Reaching a target in-plane stress in ZrHfSe4 (R-3m) by adjusting the biaxial strain in the (0001) plane

We seek the biaxial strain in the (0001) plane at which ZrHfSe4 (R-3m) has an in-plane stress of 2.36 GPa, to within 0.20 GPa. The answer comes from PBEsol calculations run in the unnamed plane-wave code. Calculations are available only at -1, -0.5, +0.5 and +1 %.

The initial run is made at +0.5 % and gives 1.18 GPa.

So far the value is too low. The relevant fact is that more stretching needs more tensile stress. Accordingly, +1 % is tried next. Its result is 2.32 GPa. This meets the target of 2.36 GPa within the tolerance. Two runs were needed in total.